Target: an isotopically pure lattice thermal conductivity at 300 K of 4.8 W/(m K), within 0.3 W/(m K). Candidates: 11 crystals that contain lutetium. Each is calculated in turn with PBEsol, using VASP. From earlier calculations, the candidates have the following transverse speeds of sound:

| candidate | transverse speed of sound (km/s) |
|---|---|
| LuBi2IO4 (P4/mmm) | 2.18 |
| LuBO3 (R-3c) | 3.09 |
| LuPO4 (I4_1/amd) | 3.33 |
| LuScIn2N4 (P2/m) | 3.50 |
| RbLuTe2 (R-3m) | 1.75 |
| LuBi2ClO4 (P4/mmm) | 2.17 |
| LuPdSb (half-Heusler) | 2.23 |
| LuBi2BrO4 (P4/mmm) | 2.18 |
| LaLuO3 (P-6m2) | 2.53 |
| LuCuS2 (P3m1) | 2.41 |
| LuYO3 (P3m1) | 2.49 |

In earlier results for crystals that contain lutetium, transverse speeds of sound and isotopically pure lattice thermal conductivities at 300 K mostly rise together. A higher transverse speed of sound thus suggests a higher isotopically pure lattice thermal conductivity at 300 K. Starting with RbLuTe2, the calculation gives 2.2 W/(m K). Since the value is too low, the next candidate has a higher transverse speed of sound: LuBi2IO4, with 2.18 km/s. Result: 4.9 W/(m K). This matches the target of 4.8 W/(m K), so this crystal is the one sought. The search ends after two runs.